Using SevenNet-l3i5 in SevenNet 0.13.0, I looked for the share of In replaced by Ga at which the density of ScIn3O6 (R3) equals 5.8 g/cm³ to within 0.1 g/cm³. I could only run the calculations at 0, 33.3, 66.7 and 100 %, so the answer has to come from those settings.

At 100 %, the result is 5.5 g/cm³. Because I had started at an extreme setting and fallen short, there was only one direction left to go. I moved to 33.3 % and obtained 6.0 g/cm³. The linear estimate from the last two runs is about 60 %. The nearest setting I can use is 66.7 %, which gives 5.8 g/cm³. This is within the tolerance, so the search is over.

I have gathered all of these runs in the table that follows, listed in the order I ran them.

| share replaced (%) | density (g/cm³) |
|---|---|
| 100 | 5.5 |
| 33.3 | 6.0 |
| 66.7 | 5.8 |